Minimum optical phonon frequency of MgAl3 (Cmmm) as a function of biaxial strain in the (001) plane

We look for the biaxial strain in the (001) plane at which MgAl3 (Cmmm) has a minimum optical phonon frequency of 128.3 cm⁻¹, within 3.0 cm⁻¹. The runs use PBEsol in VASP. The calculations are restricted to the settings -3, -1.5, 0, +1.5 and +3 %.

Starting at 0 % gives 114.2 cm⁻¹. Too low. To find the direction, a second run follows at −1.5 %, with the result 128.0 cm⁻¹. This meets the target 128.3 cm⁻¹ within the tolerance. The search ends, having taken two runs.